The target was a density of 7.020 g/cm³ for MoP (WC type), within 0.020 g/cm³, reached by varying the biaxial strain in the (0001) plane. The calculations used PBEsol in CP2K 2026.2. Runs were possible only at 0, +1.2, +2.4 and +3.6 %.

Run 1 was made at 0 % and gave 7.374 g/cm³. The value so far was too high. Since stretching a crystal usually lowers its density, the next run used +1.2 %, which gave 7.254 g/cm³. From a straight line through the last two points, the target lay at about +3.5 %. A run at the nearest available setting, +3.6 %, returned 7.021 g/cm³. This was within the tolerance, and the search for 7.020 g/cm³ ended after three runs.